For ZnS (zinc blende), the aim was to find the biaxial strain in the (001) plane at which the longitudinal speed of sound reaches 5.56 km/s, to within 0.01 km/s. The calculations were made with PBEsol in Quantum ESPRESSO 7.5. Runs are possible only at the following settings: -3, -2, -1 and 0 %.

At 0 %, the first calculation gave 5.46 km/s. −1 % was tried next, because the first run, made at the end of the range of settings, gave a value that was too low and left candidates on one side only. It gave 5.50 km/s. The value moved toward the target without reaching it. Continuing in the same direction, the run at −2 % gave 5.53 km/s. On a straight line through the two latest runs, the target falls at about −3.0 %. The run at −3 %, the closest available, gave 5.56 km/s. As this is within the tolerance, no further runs were needed. The search took four runs in total.

Below is a table of all the runs mentioned, kept in their original order.

```
strain (%),longitudinal speed of sound (km/s)
0,5.46
-1,5.50
-2,5.53
-3,5.56
```